Our question is simple to state: what thickness of a film with (11-20) faces brings the density of states near the Fermi level of TaNbN2 (P-6m2) to 0.47 states/eV per atom, to within 0.02 states/eV per atom? Calculations with PBE in GPAW will tell us. Runs are available at 4.5, 6, 7.4 and 8.9 Å and at no other settings.

The first run, at 6 Å, gives 0.59 states/eV per atom.

That is too high. With one run we cannot yet tell which way to go, so we try 4.5 Å next and get 0.71 states/eV per atom.

Since the value moved away from the target, we switch direction and run at 8.9 Å, which gives 0.36 states/eV per atom.

The runs at 6 Å and 8.9 Å fall on either side of the target. We therefore try 7.4 Å, which lies between them, and get 0.46 states/eV per atom.

We are now close enough to the target of 0.47 states/eV per atom, and the search is complete after four runs.

It helps to collect all the runs in one place, so the table below gives them in the order they were made.

\begin{tabular}{lr}
\hline
thickness (Å) & DOS within 0.2 eV of the Fermi level (states/eV per atom) \\
\hline
6 & 0.59 \\
4.5 & 0.71 \\
8.9 & 0.36 \\
7.4 & 0.46 \\
\hline
\end{tabular}